Worked exercise: using r2SCAN in VASP, determine the pressure for which the volume per atom of PbO2 (rutile) equals 14.17 Å³ to within 0.03 Å³. The settings at which a run can be made are 0, 1.5, 3 and 6 GPa, and none besides.

At 1.5 GPa the calculation gives 14.03 Å³.

Our value is too low at this stage. Since pressure lowers the volume per atom, the next setting to try is 0 GPa, and it gives 14.18 Å³.

That result is close enough to the target of 14.17 Å³, and the search ends after two runs.

If we interpolate between the calculated points, exactly 14.17 Å³ corresponds to about 0.10 GPa.